Screening crystals that contain palladium for one particular density

Which of 11 crystals that contain palladium has a density of 8.468 g/cm³, within 0.300 g/cm³? The density is calculated with PBEsol in the unnamed plane-wave code, one candidate at a time.

The mean atomic mass of each candidate is known in advance, as the table shows:

```json
[
  {"candidate": "InAgAuPd (P3m1)", "mean atomic mass (u)": 131.52},
  {"candidate": "MnCoNiPd (Pmm2)", "mean atomic mass (u)": 69.75},
  {"candidate": "Sc4PdPt3Sb4 (P-43m)", "mean atomic mass (u)": 113.21},
  {"candidate": "Ti3Pd (Pm-3n)", "mean atomic mass (u)": 62.51},
  {"candidate": "Au2PdPt (P-6m2)", "mean atomic mass (u)": 173.86},
  {"candidate": "CuPdSi4 (R-3m)", "mean atomic mass (u)": 47.05},
  {"candidate": "HfPd3 (R-3m)", "mean atomic mass (u)": 124.44},
  {"candidate": "LaGa3Pd2 (P6/mmm)", "mean atomic mass (u)": 93.49},
  {"candidate": "Co10NiPd5 (Pm)", "mean atomic mass (u)": 73.76},
  {"candidate": "Al5Pd (I4/mcm)", "mean atomic mass (u)": 40.22},
  {"candidate": "NiPd2IrSi4 (Pm)", "mean atomic mass (u)": 72.01}
]
```

The choice of candidates draws on a trend seen in crystals that contain palladium. There, a higher mean atomic mass mostly goes with a higher density.

First up is HfPd3, with a result of 13.340 g/cm³.

That is too high, so the next candidate should have a lower mean atomic mass. The choice is NiPd2IrSi4, whose mean atomic mass is 72.01 u. It gives 8.649 g/cm³.

With 8.649 g/cm³, NiPd2IrSi4 is the crystal we were looking for. It took two runs to find it.